### Finding the pressure at which Ga2O3 (C2/m) reaches a target lattice parameter a

We sought the pressure at which the lattice parameter a of Ga2O3 (C2/m) reaches 12.22 Å, within 0.01 Å, using PBEsol calculations in SIESTA. Runs can be carried out only at 0, 1.5, 3 and 6 GPa, with no intermediate settings.

At 3 GPa, the initial run returns 12.16 Å. With the current value too low, the choice of the next setting follows from the fact that pressure usually shortens the lattice parameters. Accordingly, 1.5 GPa is calculated next and yields 12.22 Å. With this result inside the tolerance, the search stops, having taken two runs in total.